Searching crystals that contain indium for a wanted formation energy

Here it is shown how one of 14 crystals that contain indium can be found with a formation energy within 0.05 eV/atom of -1.38 eV/atom. Each calculation is made with r2SCAN in VASP and covers a single candidate.

The table below gives the known mean atomic mass of all candidates.

```
candidate           mean atomic mass (u)
Ga3In5Sb5P3 (Pm)                    92.8
InTlTe2 (I4/mcm)                   143.6
Al2InNi3 (P-3m1)                    57.5
InAuSb (P4/nmm)                    144.5
YScInN3 (Pm)                        48.5
Al4In2SbAs3P2 (Cm)                  62.2
LuInO3 (R-3c)                       67.6
In2Ni3Bi2 (C2/m)                   117.7
InAuO2 (R-3m)                       85.9
GaIn5As6 (Cm)                       91.1
AlGa5In2As8 (Cm)                    75.3
GaIn3As4 (Pm-3m)                    89.2
Ca2InPd2 (C2/c)                     81.6
In5SbAsP3 (R3m)                     86.4
```

Among crystals that contain indium, a higher mean atomic mass has mostly been found together with a higher formation energy in earlier results. The search is guided by this rule. First, In2Ni3Bi2 is calculated, and a value of -0.04 eV/atom is found. A lower mean atomic mass should bring the value down, so Al4In2SbAs3P2 is chosen, with 62.2 u. Its result is -0.49 eV/atom. This result is too high, so a crystal with a lower mean atomic mass is chosen next: YScInN3, whose mean atomic mass is 48.5 u. It gives -1.35 eV/atom. The target, -1.38 eV/atom, is met within the tolerance, so the search ends with this crystal after three runs.